### Screening crystals with the rock-salt structure for a wanted volume per atom

Among 8 crystals with the rock-salt structure, one with a volume per atom of 10.53 Å³ (tolerance 0.80 Å³) is sought. Each candidate is calculated in turn with revPBE in VASP 6.6.1. Known mean atomic mass of each candidate:

| candidate | mean atomic mass (u) |
|---|---|
| CoO | 37.5 |
| LiBr | 43.4 |
| FeO | 35.9 |
| SrO | 51.8 |
| YSb | 105.3 |
| PbSe | 143.1 |
| PbTe | 167.4 |
| PbS | 119.6 |

Among crystals with the rock-salt structure, a higher mean atomic mass has mostly gone with a larger volume per atom in earlier results, and the choice follows this. The first candidate is PbS, with a volume per atom of 27.81 Å³. Too high. Next is FeO, whose mean atomic mass is lower (35.9 u). Result: 10.22 Å³. The result meets 10.53 Å³ within the tolerance, and this crystal is the one looked for.